Our question: at what share of Al replaced by Ga does the band gap of AlN (single layer) reach 3.890 eV, within 0.030 eV? We answer it with HSE06 calculations in the unnamed code. The structures used here were not relaxed with the same method. They had been relaxed with PBE first. Runs are possible at 0, 25, 50, 75 and 100 %, and at no other setting.

The first run is at 100 %. It gives 3.406 eV. The first run sat at the edge of the available settings. Its result was too low, so every remaining candidate lies on one side. We try 50 % and get 3.782 eV. Draw a straight line through the last two runs. It reaches the target at about 36 %. The nearest available setting is 25 %. It gives 3.907 eV. That is within the tolerance, so the search ends.